Searching point defects in crystals that contain oxygen for a wanted maximum gap near the Fermi level

We search 12 point defects in crystals that contain oxygen for a maximum gap near the Fermi level of 3.1 eV, allowing 0.1 eV either way. One candidate at a time, the maximum gap near the Fermi level is calculated with PBE in GPAW. Earlier calculations provide the change in volume per atom of every candidate, as listed here.

| candidate | crystal structure | defect | change in volume (%) |
|---|---|---|---|
| CdO | zinc blende | 25% Y | 3.37 |
| CaCu2O2 | I4_1/amd | 12.5% N | -0.11 |
| TiSi2GeN4O2 | P1 | 16.7% Cl | 4.34 |
| Ca3SiO5 | R3m | Cu-doped, cell of 27 atoms | -1.63 |
| ScFeO3 | R32 | Pt-doped, cell of 40 atoms | -0.21 |
| Y2SiGeO7 | Cm | F-doped, cell of 33 atoms | 0.14 |
| BaZr2PbO6 | Pmm2 | 8.33% Cl | 4.86 |
| BaHfFe2O6 | R3 | Co-doped, cell of 30 atoms | -0.54 |
| KAs4ClO6 | P6/mmm | Si-doped, cell of 36 atoms | -0.51 |
| ZrTiO4 | I-4m2 | Nb-doped, cell of 30 atoms | 1.38 |
| WMoO6 | P4mm | F-doped, cell of 32 atoms | 0.09 |
| Na5AuSO2 | P4/mmm | Ag-doped, cell of 36 atoms | -0.06 |

For point defects in crystals that contain oxygen, earlier results point to a simple trend: the change in volume per atom and the maximum gap near the Fermi level tend to rise together, so a larger change in volume per atom mostly means a larger maximum gap near the Fermi level. That trend guides our choice.

Our first calculation is for Si-doped KAs4ClO6, with a result of 1.6 eV. Too low. The next candidate should have a larger change in volume per atom, so we pick CdO with 25% Y, with 3.37 %, and get 0.9 eV. The result for CdO with 25% Y moved away from the target, against the rule of thumb, so change in volume per atom is not all that matters. The search goes on. We are too low, which points to a crystal with a larger change in volume per atom. With 4.86 %, BaZr2PbO6 with 8.33% Cl fits, and it gives 3.1 eV. This is the crystal we were looking for.